For GaInAsP (P3m1), I searched for the strain along [0001] under uniaxial stress that gives a mean nearest-neighbour distance of 2.449 Å, within 0.001 Å. The runs used PET-OMAD-S in UPET. I can only run it at 0, +0.75, +1.5 and +2.25 %.

At +1.5 %, the first result is 2.443 Å.

The current value is too low. The relevant fact here is that stretching a crystal usually moves its atoms apart. Following it, the next setting is +2.25 %. That run gives 2.449 Å.

That result meets the target within the tolerance. No further runs are needed.